Matching a prescribed formation energy within a set of crystals that contain magnesium

Which of 11 crystals that contain magnesium has a formation energy of -1.01 eV/atom, within 0.10 eV/atom, is settled here by calculating the candidates one after another with SevenNet-l3i5 in SevenNet.

Already known for all candidates, the mean atomic mass is collected in the table below.

| candidate | structure | mean atomic mass (u) |
|---|---|---|
| MgTaInC | P-6m2 | 83 |
| Mg2Cd2SeS3 | P3m1 | 56 |
| Mg2C2S3O3 | C2 | 22 |
| MgZn4O5 | P6_3mc | 37 |
| Mg3Cu8Pd | P-4m2 | 57 |
| Mg4ZnO5 | I4/mmm | 24 |
| NaMgF3 | Pnma | 21 |
| Mg2Cu3O5 | C2/m | 32 |
| Mg4TeSeS2 | P3m1 | 46 |
| Mg2SiO4 | I-42d | 20 |
| Sr2MgZnF8 | P4/mmm | 35 |

As earlier results for crystals that contain magnesium show, those with a higher mean atomic mass tend to have a higher formation energy, which serves as a guide in choosing candidates.

First, MgZn4O5 is calculated, giving a formation energy of -1.68 eV/atom. With the value too low, Mg4TeSeS2 follows, having a higher mean atomic mass of 46 u. It gives -1.21 eV/atom. Drawing a straight line through the last two results places the target near a mean atomic mass of 50 u. The closest remaining candidate is Mg2Cd2SeS3, with 56 u, which yields -1.00 eV/atom. This crystal is therefore the one that was sought.